Screening crystals of space group Amm2 for a target band gap

The search covers 10 crystals of space group Amm2 and stops at one whose band gap is 2.695 eV, within 0.050 eV. Calculations use PBE in VASP 6.6.1, one candidate per run. The mean atomic mass of each candidate is already known and is listed below.

```
candidate	mean atomic mass (u)
AlNi	43
Pb4Bi2PN	161
NaLaHf2S6	71
CoAgC2	48
Mg2Zn2TeS3	50
Al4AsP3	34
Al3InAs4	62
Zr3RuW2Si3	92
CuAg11Sn4	108
Li5PS4Cl2	22
```

In crystals of space group Amm2, the band gap is mostly smaller when the mean atomic mass is higher, as earlier results show. The search uses this trend to pick candidates.

The first run, for CuAg11Sn4, yields a band gap of 0.000 eV. Too low. The next candidate, Li5PS4Cl2, has a lower mean atomic mass of 22 u and gives 2.715 eV. This crystal is the one that was looked for, and the search ends after two runs.